We want the pressure at which ScAlO3 (R-3c) has a volume per atom of 9.385 Å³, with a tolerance of 0.040 Å³. Each run is a rigid-ion Morse calculation in LAMMPS. For this question, the set of allowed settings is fixed: 0, 5, 10, 15 and 20 GPa.

The first setting tried is 0 GPa, which gives 9.842 Å³. The next run uses 5 GPa and gives 9.606 Å³. This choice follows from two facts: the value so far is too high, and pressure lowers the volume per atom. The linear estimate from the last two runs is about 9.7 GPa. At 10 GPa, the nearest available setting, the result is 9.400 Å³. This lies within the tolerance around the target, and the search is complete after three runs.